The target is an ionisation energy of 3.41 eV for BaGa2As2 (P2_1/c), within 0.04 eV, and the variable to adjust is the thickness of a film with (010) faces. Each run was a calculation with PBE in GPAW. Only a fixed set of settings was available for the calculations, namely 5.1, 10.1, 15.2 and 20.2 Å, so the answer has to be one of these.

The first run, at 15.2 Å, gives 4.10 eV.
The result is too high, and a second point is needed to know which way to go. At 10.1 Å the value is 4.02 eV.
Since the last step did not go far enough, the next run was at 5.1 Å, further on. The result is 3.41 eV.
The result is within the tolerance of the target, so the search finished after three runs.